The task is to find the biaxial strain in the (001) plane at which Cs2SnPbI6 (P4/m) has a band gap of 0.60 eV, within 0.01 eV. The runs use PBE in CP2K. The atomic positions and cells were relaxed with PBEsol before this step. Only the following settings are available: -3, -2, -1 and 0 %.

First run: -3 %, giving 0.51 eV. The first run used a setting at one end of the range. Its result was too low. Only settings on one side remain. The next run uses -2 % and gives 0.60 eV. The target was 0.60 eV. This result is within the tolerance, so the search ends.